Search over biaxial strain in the (11-20) plane for the target mean nearest-neighbour distance of CdTe (wurtzite)

At which biaxial strain in the (11-20) plane does the mean nearest-neighbour distance of CdTe (wurtzite) come to 2.8621 Å, within 0.0010 Å? Calculations with HSE06 in the unnamed code answer this. Only the settings 0, +1, +2 and +3 % can be run.

The first run, at 0 %, gives 2.8415 Å.
Value so far: too low. Known behaviour: stretching a crystal usually moves its atoms apart. Next setting: +2 %, result 2.8549 Å.
A straight line through the last two runs reaches the target at about +3.1 %. The nearest available setting is +3 %, which gives 2.8624 Å.
This is within tolerance of the target, and the search ends.